### Search among crystals of four elements for a target effective electron mass

The question was which of 13 crystals of four elements has an effective electron mass of 0.778 mₑ, within 0.030 mₑ. We calculated the effective electron mass for one candidate at a time with PBE in CP2K 2026.2.

Values of minimum direct gap for all candidates were available from earlier calculations:

```
candidate	minimum direct gap (eV)
HfSi2GeO8 (Cmm2)	2.3
Li4SiGeSe6 (Cm)	1.8
La2SiGeO7 (Cm)	4.2
Y2ScAl2N5 (R3m)	2.5
LuYAl2O6 (R3)	5.3
Sr2TiPbO6 (Fm-3m)	1.8
ScAlGa2Se6 (R3)	0.6
Al2InSbP2 (P3m1)	0.4
Li2ZnSnS4 (I-42m)	1.7
ScZnGaO4 (R3m)	2.3
Zr2HfTiO8 (I-42m)	3.5
ZrHfGe2O8 (P-4m2)	0.9
Li2ZrTeO6 (R3)	3.1
```

For crystals of four elements, earlier results indicated that the effective electron mass is mostly larger where the minimum direct gap is larger. The choice was guided by this. The first candidate was Li2ZnSnS4, and its effective electron mass came out as 0.261 mₑ. The value was below the target. We moved to a larger minimum direct gap and took Y2ScAl2N5 (2.5 eV), which gave 0.295 mₑ. The result fell short of the target, so we went to Li2ZrTeO6, whose minimum direct gap of 3.1 eV is larger. It gave 0.771 mₑ. So this was the crystal in question, found after three runs.